For Cs2Au2I3Cl3 (Fmm2), the task is to locate the strain along [001] under uniaxial stress that gives a band gap of 0.967 eV, with a tolerance of 0.020 eV. The runs are done with PBE in VASP. Runs exist for -3.6, -2.4, -1.2 and 0 % and for no other settings, so the question has to be answered on this grid.

We start at -3.6 % and obtain 0.624 eV. Since the first run, made at the end of the range, gave a value that was too low, every setting that could raise it lies on the same side. We take -2.4 % next and find 0.805 eV. A straight line through the last two runs reaches the target at about -1.3 %. The nearest setting available is -1.2 %, which gives 0.965 eV. With this value inside the tolerance, the search is complete after three runs.